We search 10 films that contain antimony for one with an electron affinity of 4.173 eV (to within 0.030 eV), calculating candidates one by one with LDA in VASP 6.6.1.

From earlier calculations, the candidates have the following values of mean nearest-neighbour distance.

\begin{tabular}{lrrr}
\hline
candidate & crystal structure & film & mean nearest-neighbour distance (Å) \\
\hline
Al3GaSbAs3(010) & Cm & 10.2 Å & 2.450 \\
B3SbAsP(11-20) & P3m1 & 6.8 Å & 1.997 \\
AlGa2Sb3(11-20) & P3m1 & 4.3 Å & 2.590 \\
GaInSb2(11-20) & R3m & 8.9 Å & 2.664 \\
Ga3SbAsP(100) & Imm2 & 10.1 Å & 2.411 \\
Al2Ga2In2SbAs5(11-20) & – & 8 Å, Sb at the surface & 2.463 \\
AlIn2Sb2As(010) & Imm2 & 6.6 Å & 2.643 \\
IrSbS(100) & Pmn2\_1 & 3.8 Å & 2.361 \\
Al5InSb6(10-10) & P31m & 13.1 Å & 2.648 \\
ZnCdSb3I(010) & Cc & 5.0 Å & 2.668 \\
\hline
\end{tabular}

Among films that contain antimony, a larger mean nearest-neighbour distance has mostly gone with a smaller electron affinity in earlier results. We use this to pick candidates.

We start with AlIn2Sb2As(010), which gives 4.869 eV. The result is above the target. Next is GaInSb2(11-20), with a larger mean nearest-neighbour distance of 2.664 Å, giving 4.167 eV. This crystal fits the search, and no further candidates need to be checked.